### LiCdPO4 (I-4): biaxial strain in the (110) plane required for a target volume per atom

For LiCdPO4 (I-4), the aim is a volume per atom of 13.82 Å³, within 0.02 Å³, by adjusting the biaxial strain in the (110) plane. Each run is calculated with PBE in Quantum ESPRESSO. Calculations are available only at -1.6, -0.8, 0, +0.8 and +1.6 %.

Starting at −0.8 %, the result is 13.60 Å³. The result is too low, and because stretching a crystal usually gives it more volume, the search moves to 0 %, where the value is 13.71 Å³. Drawn through the last two runs, a straight line meets the target at about +0.80 %. The next run is at +0.8 %, the nearest setting, and gives 13.81 Å³. The result meets the target of 13.82 Å³ within the tolerance, so the search stops here.

The table below summarizes every run, arranged in the sequence in which it was performed.

```
strain (%)  volume per atom (Å³)
−0.8                       13.60
0                          13.71
0.8                        13.81
```